## A worked example: setting the density of CoNi3Si2Ge2 (Pm) through the share of Ni replaced by Pd

This section shows how the share of Ni replaced by Pd needed for a density of 7.52 g/cm³ in CoNi3Si2Ge2 (Pm) can be found by calculation. We accept a deviation of 0.06 g/cm³ and use PBE in GPAW 26.7.0. It should be kept in mind that runs are possible at 0, 33.3, 66.7 and 100 % and at no other settings.

Our starting point is 100 %, which gives 8.03 g/cm³. Since the first run sat at the edge of the available settings and its value was too high, the remaining settings all lie on one side. Of these, 66.7 % is tried next and gives 7.69 g/cm³. Since the last step brought us closer without reaching the target, we continue in the same direction to 33.3 %. The result is 7.39 g/cm³. This search finds no suitable setting. The target of 7.52 g/cm³ lies between the results of the neighbouring settings 33.3 % and 66.7 %, and both are outside the tolerance. The result of 33.3 %, 7.39 g/cm³, is the closer one. If we draw a straight line between the two results, it reaches the target at about 48 %.